Calculations with PBEsol in VASP are used to find the pressure at which Ta4PtSnC4 (P3m1) has a lattice parameter c of 13.90 Å, within 0.01 Å. Calculations can be performed at 0, 1.5, 3 and 4.5 GPa only.

At 0 GPa, the first run yields 14.05 Å. 3 GPa is chosen next because the value is too high and pressure usually shortens the lattice parameters. The calculation returns 13.95 Å. The last two runs define a straight line that meets the target at about 4.5 GPa. The nearest possible setting, 4.5 GPa, yields 13.91 Å. The target of 13.90 Å is met within the tolerance after three runs.